At which strain along [111] under uniaxial stress does the density of BN (zinc blende) come to 3.58 g/cm³, within 0.01 g/cm³? This was determined from GFN1-xTB calculations performed in tblite. Runs are available at -3, -1.5, 0, +1.5 and +3 % and at no other settings.

At 0 %, the initial run gave a value of 3.50 g/cm³.

The current result was too low, and given that stretching a crystal usually lowers its density, the appropriate next setting was −3 %. This run returned 3.58 g/cm³.

The result is within the tolerance, and no further runs were needed. In total the search took two runs.